This search looks for the shear strain ε_xy giving SnTe (rock salt) an energy above the undeformed crystal of 1.8 meV/atom, with a tolerance of 0.1 meV/atom. Each run is a PBEsol calculation in the unnamed code. Only +1.14, +1.43, +1.71 and +2 % are on offer as run settings.

A first calculation at +2 % comes out at 2.6 meV/atom. Because the energy rises as the crystal is deformed further, and the current value is too high, +1.71 % is the setting to try next. It gives 1.9 meV/atom. Inside the tolerance, so no further runs are needed. Two runs in all.